The search here runs through 8 crystals of space group R-3m that contain chlorine, looking for an elastic constant C12 of 27.2 GPa within 1.0 GPa. Each candidate is calculated in turn with PET-OMat-S+D3(BJ), using UPET. Each candidate's mean nearest-neighbour distance has been calculated before, and the values are listed below.

```
candidate	mean nearest-neighbour distance (Å)
InAgCl4	2.4798
MgCl2	2.5027
LiInCl4	2.4211
Li2HCl	2.2611
Cs2BrCl	3.5355
Zn3CdCl8	2.4942
InAuCl4	2.3034
Cs4MnAs2Cl12	2.6718
```

For crystals of space group R-3m that contain chlorine, earlier calculations suggest that the elastic constant C12 is mostly lower when the mean nearest-neighbour distance is larger. The choice of candidates follows that trend. The first candidate is InAgCl4, and its elastic constant C12 comes out as 36.9 GPa. Above the target, then. Next in line is MgCl2, chosen for its larger mean nearest-neighbour distance of 2.5027 Å, and it gives 19.0 GPa. Since the value is below the target, Zn3CdCl8 follows, its mean nearest-neighbour distance of 2.4942 Å being smaller. It returns 27.3 GPa. That matches the target of 27.2 GPa, so this crystal is the one sought.